Using r2SCAN in the unnamed plane-wave code, we search for the biaxial strain in the (100) plane at which the maximum zone-centre phonon frequency without LO shift of YScInN3 (I4mm) equals 578 cm⁻¹, give or take 3 cm⁻¹. Since calculations could be done at -2, -1, 0, +1 and +2 % only, the question must be answered among these values.

The search opens with a run at 0 %, which gives 594 cm⁻¹.

Too high so far. Since one run alone does not show which way to go, a second one follows at −2 %, yielding 628 cm⁻¹.

A straight line through the last two runs reaches the target at about +0.9 %. The nearest available setting is +1 %, which gives 580 cm⁻¹.

That is close enough to 578 cm⁻¹, and the search stops after three runs.